The aim is to find the strain along [100] under uniaxial stress at which BaZnAsF (P4/nmm) has a volume per atom of 21.27 Å³ (within 0.01 Å³), using r2SCAN calculations carried out with the unnamed plane-wave code. Only the settings -2.4, -1.6, -0.8 and 0 % were accessible in the calculations.

The search begins at -2.4 %, where the result is 21.18 Å³.

Given that stretching a crystal usually gives it more volume, and that the value so far is too low, the next setting is -0.8 %. It gives 21.35 Å³.

The linear estimate based on the last two runs is about -1.55 %. Running at the nearest available setting, -1.6 %, yields 21.27 Å³.

That is close enough to 21.27 Å³, and the search concludes after three runs.

The table below collects every run from the preceding text, in the order of execution.

```
strain (%)  volume per atom (Å³)
-2.4                       21.18
-0.8                       21.35
-1.6                       21.27
```